Search among crystals that contain indium for a given elastic constant C11

The search is for a crystal among 9 crystals that contain indium whose elastic constant C11 is 42 GPa within 10 GPa. Calculations with PBE in ABINIT 10.8.3 are done for one candidate at a time. From earlier calculations, formation energy is available for every candidate and is given in the table below.

| candidate | formation energy (eV/atom) |
|---|---|
| InP (zinc blende) | −0.2350 |
| AlInHg (half-Heusler) | 0.1647 |
| ScInN2 (R-3m) | −0.7689 |
| InAs (zinc blende) | −0.2378 |
| YScInN3 (P3m1) | −1.0708 |
| InN (zinc blende) | 0.1141 |
| ScAl2InN4 (P3m1) | −0.9832 |
| AlInAu (half-Heusler) | −0.2478 |
| AlGaInP3 (P3m1) | −0.4029 |

For crystals that contain indium, earlier results show that a higher formation energy mostly goes with a lower elastic constant C11. This was used to guide the choice.

1. A first calculation for InP yields 86 GPa.
2. The value is too high. A candidate with a higher formation energy, InN at 0.1141 eV/atom, was calculated next and yields 159 GPa.
3. The result for InN moved away from the target, against the rule of thumb, so formation energy is evidently not all that matters. The search is continued. As the result is above the target, AlInHg was chosen next for its higher formation energy (0.1647 eV/atom). This gives 46 GPa.

With the target of 42 GPa matched within tolerance, the search ends at this crystal after three runs.